We want the isotropic strain at which BeSe (zinc blende) has a pressure of 10 GPa, to within 1 GPa, and we find it with LDA calculations in the unnamed plane-wave code. The possible settings are -3, -2, -0.5, +0.5, +1, +1.5, +2, +2.5 and +3 %. Runs at other values are not an option.

At +1.5 %, the first calculation comes out at −3 GPa. Physics gives a clear hint here, since compressing the lattice raises the pressure. As the value so far is too low, the next step is −0.5 %, which yields 1 GPa.

The step was in the right direction but too short, so we go on to −3 % and get 9 GPa. That is close enough, and the search ends.